At which shear strain ε_xz does SnO (P4/nmm) reach an energy above the undeformed crystal of 2.5 meV/atom, within 0.1 meV/atom? We settle this with PBE+D3(BJ) calculations done in the unnamed plane-wave code. Only the settings +0.33, +0.67, +1, +1.33, +1.67 and +2 % are available for runs.

The first run, at +0.33 %, gives 0.1 meV/atom. Our current value was too low. Physics helps here: the energy rises as the crystal is deformed further. That fixes the side of the next setting, +1 %, and the run there gave 0.6 meV/atom. The change went the right way but fell short. Moving on to +1.67 % gives 1.8 meV/atom. Since the last step did not go far enough, the next setting is +2 %, further in the same direction, with a result of 2.5 meV/atom. That meets the target of 2.5 meV/atom within the tolerance, which ends the search after four runs.